**GaInS3 (R3c): biaxial strain in the (0001) plane required for a given in-plane stress**

The biaxial strain in the (0001) plane is sought at which the in-plane stress of GaInS3 (R3c) comes to -5.66 GPa, within 0.50 GPa. The in-plane stress is calculated with PBEsol in the unnamed code. Given: calculations can be carried out at -3, -1.5, +1.5 and +3 % and at no intermediate or further setting.

First result, at -1.5 %, is -2.77 GPa. Result so far: too high. Known relation: more stretching needs more tensile stress. Next setting accordingly: -3 %. Value: -5.80 GPa. This is within the tolerance, and the search ends.